**Finding the share of Te replaced by S that gives HgTe (zinc blende) a prescribed mean nearest-neighbour distance**

For HgTe (zinc blende), the mean nearest-neighbour distance depends on the share of Te replaced by S. The aim is to find the setting that gives 2.574 Å within a tolerance of 0.010 Å, and LDA calculations in GPAW 26.7.0 are used for this. It is assumed that runs are possible at 0, 25, 50, 75 and 100 % and at no other settings.

A starting value of 2.783 Å is obtained at 0 %.

The value from the first run, made at a limiting setting, is too high. The search is thus confined to one side, and 50 % is tried next, giving 2.609 Å.

Since the last step did not go far enough, 100 % is tried next, in the same direction. The result is 2.522 Å.

A straight-line estimate from the last two runs gives approximately 70 %. The nearest possible setting, 75 %, is taken, and a value of 2.568 Å results.

This value is accepted, as it lies within the tolerance of the target.

The table below lists the runs described above, in the order in which they were performed.

| share replaced (%) | mean nearest-neighbour distance (Å) |
|---|---|
| 0 | 2.783 |
| 50 | 2.609 |
| 100 | 2.522 |
| 75 | 2.568 |